The aim was to find the strain along [100] under uniaxial stress that brings the maximum atomic spin moment of TiTaO4 (I-4m2) to 0.482 μB, within 0.006 μB. I calculated it with PBE in GPAW 26.7.0. Only the settings -1.5, 0, +1.5 and +3 % are open to calculation here.

I started at 0 %, which gives 0.588 μB. Since the result is too high and one run cannot show the direction, I ran a second calculation at +1.5 %. The result is 0.579 μB.

Not yet far enough, though in the right direction. At +3 % the result is 0.482 μB. The result meets the target of 0.482 μB within the tolerance, so the search ends after three runs.